**SnO (P4/nmm): number of layers needed for a given minimum direct gap**

At which number of layers does SnO (P4/nmm) have a minimum direct gap of 3.248 eV? Tolerance 0.080 eV. Runs use LDA in CP2K 2026.2. Before these runs, all structures were relaxed with r2SCAN+rVV10. We can compute at 1, 2, 3 and 4 layers and at no other settings.

Initial setting 4 layers. Got 1.740 eV. Too low at the first run, which sat at the edge of the settings. So we can only go one way. The next run uses 3 layers. Result: 1.860 eV.

Good direction. Not enough. Tried 2 layers: 2.196 eV. Closer, still short. Further to 1 layer. Result: 3.276 eV. This is within the tolerance of the target. The search ends.